### Screening of crystals that contain cadmium for a target effective hole mass

From a set of 10 crystals that contain cadmium, a crystal with an effective hole mass of 0.368 mₑ, within 0.050 mₑ, is to be found by successive revPBE calculations with GPAW 26.7.0. The crystal structures were not relaxed in these calculations but taken from a prior relaxation with PBEsol. Values of the band gap from earlier calculations are given below for all candidates.

```
candidate           band gap (eV)
Mg3Cd3Te5Se (Cm)             1.32
Zn2CdS3 (I-4m2)              1.80
V2CdO6 (C2/m)                2.17
Mg2Cd4Te5Se (Pmm2)           1.25
Cd2GeSnO6 (R3)               0.85
MgZn2CdS4 (P3m1)             1.83
Zn2Cd4Te5Se (Pmm2)           0.88
Zn3Cd3Te5Se (Cm)             0.53
CdGeH2O4 (Pm)                1.35
Cd6TeSe4S (Cm)               0.58
```

Candidates are selected on the basis that, for crystals that contain cadmium, earlier results mostly link a larger band gap with a larger effective hole mass.

The first candidate, Zn2Cd4Te5Se, yields an effective hole mass of 0.185 mₑ.

Since this result is too low, a crystal with a larger band gap is selected next: Mg3Cd3Te5Se, with 1.32 eV, which gives 0.283 mₑ.

A straight line through the last two results places the target at a band gap of about 1.70 eV. Of the remaining candidates, Zn2CdS3 (1.80 eV) lies closest and gives 0.368 mₑ.

The search ends with Zn2CdS3, whose value of 0.368 mₑ lies within the tolerance. Three runs were performed in total.